This search varies the pressure for AlP (zinc blende). The target band gap is 2.270 eV, within 0.006 eV. Each run is a calculation with HSE06@PBE in GPAW. Before these calculations, the structures had been relaxed with PBEsol. The choice of setting is limited to 0, 1.5, 3 and 6 GPa.

The search starts at 3 GPa. The result is 2.258 eV. Too low. With one run, the way to go is unclear. The second run, at 1.5 GPa, gives 2.286 eV. The target 2.270 eV falls between two neighbouring settings, 1.5 GPa and 3 GPa. Neither result is within the tolerance. The search stops here. The nearest result comes from 3 GPa and is 2.258 eV. Interpolating linearly, the target would be reached at about 2.4 GPa.